**Biaxial strain in the (001) plane needed for the target density of ZrHf2TiO8 (C222)**

This report tracks a search for the biaxial strain in the (001) plane that brings the density of ZrHf2TiO8 (C222) to 6.431 g/cm³ within 0.010 g/cm³, using r2SCAN+D3(BJ) in the unnamed plane-wave code. At present, runs can be done only at 0, +1.2, +2.4 and +3.6 %.

The first run, at 0 %, gives 6.466 g/cm³.

So far the result is too high, and stretching a crystal usually lowers its density. The search therefore moves to +1.2 %, giving 6.406 g/cm³.

The search ends without a match. Between the neighbouring settings 0 % and +1.2 % the result crosses 6.431 g/cm³, but neither falls within tolerance. +1.2 % comes closest, with 6.406 g/cm³, and a straight line between the two gives about +0.7 %.